Target: a work function of 4.09 eV within 0.05 eV, among 12 films with (001) faces. Each candidate was calculated individually with PBEsol using GPAW.

The mean nearest-neighbour distance of each candidate, taken from earlier calculations, is listed below.

| candidate | crystal structure | film | mean nearest-neighbour distance (Å) |
|---|---|---|---|
| YSc2(001) | – | 8 Å, Sc at the surface | 3.263 |
| NbC(001) | rock salt | 4.4 Å | 2.122 |
| PtSn4(001) | Ccce | 9.6 Å | 2.683 |
| MoSi2(001) | – | 8 Å, Si at the surface | 2.524 |
| TiTa2Si6(001) | C222 | 13.1 Å | 2.563 |
| AlGa3Au4(001) | – | 13 Å, Al at the surface | 2.590 |
| AlCo(001) | P2_13 | 6.8 Å | 2.363 |
| RhGe(001) | Pnma | 6.5 Å | 2.436 |
| In(001) | Cmce | 5.1 Å | 2.826 |
| HfSi2(001) | Cmcm | 9.1 Å | 2.526 |
| Zn2C(001) | P4_2/mnm | 8.2 Å | 1.952 |
| Al2Cu(001) | – | 13 Å, Cu at the surface | 2.602 |

The choice of candidates relied on earlier results for films with (001) faces, in which the work function is mostly smaller where the mean nearest-neighbour distance is larger.

The search starts with AlGa3Au4(001), which gives 4.36 eV. This is above the target, so a crystal with a larger mean nearest-neighbour distance was chosen next: In(001), whose mean nearest-neighbour distance is 2.826 Å. It gives 4.12 eV. This crystal meets the criterion, and the search stops here.